At which share of Ti replaced by Sc does the lattice parameter a of TiN (rock salt) come to 3.12 Å, within 0.01 Å? We determine this with PBE in VASP 6.6.1. Only the settings 0, 33.3, 66.7 and 100 % are open to calculation.

At 0 %, the first run yields 3.01 Å. A first result below the target at the outermost setting leaves only one direction open. The search therefore turns to 66.7 % and finds 3.12 Å. The run at 66.7 % gives 3.12 Å, which meets the target of 3.12 Å. The search takes two runs.